**Which biaxial strain in the (110) plane gives NbRh3 (Cu3Au type) the wanted strain normal to the plane**

This search sought the biaxial strain in the (110) plane giving NbRh3 (Cu3Au type) a strain normal to the plane of 0.98 %, within 0.20 %. All runs used HSE12 with the unnamed plane-wave code. Runs were possible only at -3, -1.5, +1.5 and +3 %.

At +1.5 %, the first run gave -0.82 %.

The value so far was too low. Since a crystal that is stretched in a plane usually gets thinner across it, the next run used -1.5 %, which gave 0.96 %.

This was close enough to 0.98 % to end the search. In total it took two runs.